### Tuning the Fermi velocity of TaVC2 (R-3m) by biaxial strain in the (0001) plane

Using PBE in VASP 6.6.1, we looked for the biaxial strain in the (0001) plane at which the Fermi velocity of TaVC2 (R-3m) comes to 4.731 ×10⁵ m/s, allowing a deviation of 0.007 ×10⁵ m/s. The available runs are restricted to -0.5, 0, +0.5 and +1 %, and intermediate settings were not computed.

The first run, at 0 %, gives 4.778 ×10⁵ m/s. As the result is too high and the direction is not yet known, a second run at -0.5 % followed, giving 4.820 ×10⁵ m/s. A straight line through the last two runs reaches the target at about +0.56 %. The nearest available setting is +0.5 %, which gives 4.729 ×10⁵ m/s. The result falls within the tolerance, so no further runs are needed. In total the search took three runs.

A complete list of these runs, in the order in which they were made, is given in the table that follows.

<table>
<tr><th>strain (%)</th><th>mean Fermi velocity (×10⁵ m/s)</th></tr>
<tr><td>0</td><td>4.778</td></tr>
<tr><td>-0.5</td><td>4.820</td></tr>
<tr><td>0.5</td><td>4.729</td></tr>
</table>